For SnTe (rock salt), I want the pressure that puts the mean nearest-neighbour distance at 3.169 Å, within 0.006 Å. The runs use SevenNet-l3i5 in SevenNet. My calculations cover 0, 1.5, 3 and 6 GPa and nothing else.

The first run, at 0 GPa, gives 3.206 Å.

So far the result is too high, and pressure usually brings the atoms closer together. I therefore tried 1.5 GPa next and got 3.168 Å.

This is within the tolerance, so I stopped after two runs.